Among 12 crystals that contain cadmium, the search looks for one with a Debye temperature of 193.93 K (within 8.00 K). Each candidate is calculated separately with PET-OMAD-S in UPET. The search uses the mean atomic mass of each candidate, already known and given in this table.

```
candidate	structure	mean atomic mass (u)
Be5CdSe6	P3m1	52.61
CdHgS2	R3m	94.28
CdSO4	Cmcm	34.74
Cd4TeS3	Cm	84.18
CdSnTeSe	R3m	109.42
Cd4Ge4As3P5	Cm	69.99
Cd8Te6SeS	F-43m	110.99
MgZn2CdS4	I-42m	49.46
Cd2SeS	R3m	83.96
MgCd7Te5Se3	Cm	105.38
Cd2Pb3Te2S3	R3m	119.78
Cd2TeSe	P-4m2	107.85
```

Within crystals that contain cadmium, previous results show an opposite trend between the two properties: as the mean atomic mass increases, the Debye temperature mostly decreases. The next candidate is chosen with this in mind.

CdHgS2 is calculated first, with a result of 182.10 K. To bring the result up, the search picks a crystal with a lower mean atomic mass: Cd4TeS3 (84.18 u). It gives 193.36 K. This is the crystal that was looked for, found after two runs.